### Finding the strain along [100] under uniaxial stress that gives Ba3Ti2SnO9 (Cmmm) a specified minimum direct gap

For Ba3Ti2SnO9 (Cmmm), the strain along [100] under uniaxial stress is sought at which the minimum direct gap equals 2.431 eV within a tolerance of 0.005 eV. The calculations are done with optB88-vdW in SIESTA. The structures entering these calculations were taken from an earlier relaxation with r2SCAN. Calculations can be carried out only at the following settings: -2.4, -1.2, 0, +1.2 and +2.4 %.

At 0 %, the first calculation yields 2.411 eV.

This value is too low. Since a single run does not show in which direction to move, a second run is made at -1.2 %. It gives 2.432 eV.

The target is thus met within the tolerance, and the search concludes after two runs.